# A prescribed density for CdCuAg (Imma) and the biaxial strain in the (010) plane required to reach it

Calculations with PBEsol, performed with GPAW, are used to establish at which biaxial strain in the (010) plane the density of CdCuAg (Imma) comes to 9.636 g/cm³ within 0.020 g/cm³. The settings open to calculation are restricted to -2, -1, 0, +1 and +2 %.

A value of 9.454 g/cm³ results from the first run, at +2 %. Because the current result is too low and stretching a crystal usually lowers its density, the search proceeds to 0 %. The value found there is 9.589 g/cm³.

A linear estimate from the last two runs places the target at about −0.7 %. The run is therefore made at −1 %, the nearest available setting, and yields 9.665 g/cm³. Although the results for the neighbouring settings −1 % and 0 % lie on either side of the target of 9.636 g/cm³, both fall outside the tolerance. The best available result is therefore that for −1 %, namely 9.665 g/cm³. If the result is assumed to vary linearly between −1 % and 0 %, the target corresponds to about −0.6 %.